The aim of this part of the work was to locate the biaxial strain in the (110) plane for which the mean nearest-neighbour distance of AlP (zinc blende) equals 2.3734 Å within a tolerance of 0.0010 Å. The calculations were carried out with PBEsol in Quantum ESPRESSO 7.5. Since runs are possible only at -1, -0.5, 0, +0.5 and +1 %, the answer is restricted to these values.

The search started from 0 %, which gives a value of 2.3675 Å. It is known that stretching a crystal usually moves its atoms apart. As the current result was too low, this pointed to +0.5 % as the next setting, and the run there gave 2.3703 Å. The straight line defined by the last two results crosses the target at approximately +1.05 %, so the next run was made at +1 %, the nearest available setting. It yields 2.3732 Å. The run at +1 % meets the target with a value of 2.3732 Å, concluding the search after three runs.

The table below lists all of the runs described above in the order in which they were performed.

| strain (%) | mean nearest-neighbour distance (Å) |
|---|---|
| 0 | 2.3675 |
| 0.5 | 2.3703 |
| 1 | 2.3732 |